**Search among films with (010) faces for a target electron affinity**

Aim: among 13 films with (010) faces, find one with an electron affinity of 1.1 eV (tolerance 0.1 eV). Each candidate is calculated in turn with r2SCAN, using the unnamed code. Table of band gaps for the candidates, taken from earlier calculations:

```
candidate        crystal structure    film  band gap (eV)
Sc2TeS2(010)                  Immm   7.6 Å          1.461
Mg4ZnO5(010)                  Immm   8.4 Å          3.401
ZnSnAsP(010)                    Cc   4.1 Å          1.209
In3Sb2As(010)                 Imm2  13.8 Å          0.600
CsCN(010)                     Amm2  14.4 Å          4.834
AlGaIn2Sb4(010)                 Cm   6.8 Å          0.374
MgCd4Te4S(010)                  Cm   6.9 Å          2.127
TiO2(010)                     Pbca   9.3 Å          3.041
Nb2Cu3O8(010)                  P-1   4.8 Å          1.101
In3AsP2(010)                  Imm2   6.3 Å          0.755
Cu2SiSe3(010)                   Cc  17.4 Å          0.532
SrSO3(010)                  P2_1/m  15.7 Å          4.520
Ag2SiTe3(010)               Cmc2_1  11.4 Å          0.974
```

Past results for films with (010) faces: where the band gap is larger, the electron affinity is mostly smaller. Choosing candidates on that basis.

Began with In3Sb2As(010) and got 4.2 eV. The value is too high, so the next pick has a larger band gap. Mg4ZnO5(010), with 3.401 eV, gives 1.7 eV. A straight line through the last two results puts the target at a band gap of about 4.073 eV. Nearest of those left is SrSO3(010), at 4.520 eV, and it gives 1.5 eV. Going to a larger band gap because the value is too high: CsCN(010), band gap 4.834 eV, result 1.2 eV. This is the crystal sought (target 1.1 eV). Search stopped after four runs.